We had 9 crystals of space group P3m1 that contain carbon and wanted one with a minimum direct gap of 3.23 eV, give or take 0.07 eV. Each candidate took its own r2SCAN calculation in VASP 6.6.1, one after the other. We did not relax the structures in these runs. That had been done beforehand with PBE.

We already had the mean atomic mass for each candidate, as the table below shows.

| candidate | mean atomic mass (u) |
|---|---|
| Si7PbC8 | 31.2 |
| Si4GeC5 | 24.5 |
| HfSi4C5 | 35.1 |
| Si4SnC5 | 29.1 |
| SiSnC2 | 42.7 |
| Si4PbC5 | 38.0 |
| ZrSiC2 | 35.8 |
| Si5SnC6 | 27.6 |
| Si2SnC3 | 35.2 |

Earlier results for crystals of space group P3m1 that contain carbon showed that those with a higher mean atomic mass mostly had a smaller minimum direct gap. We used that to guide the choice. We picked Si4SnC5 to start with, and it came out at 2.77 eV. That was too low, so the next crystal had a lower mean atomic mass. It was Si5SnC6, with 27.6 u, and it gave 2.28 eV. The result for Si5SnC6 moved away from the target, against the rule of thumb, so mean atomic mass was not all that mattered. We went on with the search. Since the result was below the target, we moved to a lower mean atomic mass and took Si4GeC5 (24.5 u), which gave 3.25 eV. That result met the target, and we were done after three runs.